Screening crystals that contain lead by their volume per atom

Here we search 10 crystals that contain lead for one whose volume per atom comes to 10.86 Å³ within 0.90 Å³. Calculations with PBEsol in Quantum ESPRESSO are run for one candidate at a time. To guide the search, we can use the mean atomic mass of each candidate, which is already known and given in the table.

| candidate | mean atomic mass (u) |
|---|---|
| Si7PbC8 (R3m) | 31.2 |
| SnPbSeO2 (P4/mmm) | 87.4 |
| MnPb2S3 (C2/m) | 94.3 |
| NbAlPb2O6 (P4/mmm) | 63.0 |
| Cd2SnPb2Te5 (R3m) | 139.6 |
| Si2Ge3Pb2C (Fmm2) | 87.6 |
| KPbBi (Imma) | 151.8 |
| CdPbSe2 (P-4m2) | 119.4 |
| SrAl2PbO6 (R32) | 44.5 |
| CdPbS2 (Cm) | 95.9 |

For crystals that contain lead, earlier results show that the mean atomic mass and the volume per atom mostly rise together, so that a higher mean atomic mass goes with a larger volume per atom. We used this trend to pick the next candidate.

1. The first candidate is KPbBi, and its volume per atom comes out as 34.86 Å³.
2. Since we are above the target, we look for a lower mean atomic mass. For NbAlPb2O6 it is 63.0 u, and the result is 12.13 Å³.
3. From a linear estimate based on the last two results, a mean atomic mass of about 58.0 u should reach the target. The best match left is SrAl2PbO6, at 44.5 u, which gives 10.65 Å³.

With this result the crystal meets the requirement, and the search stops.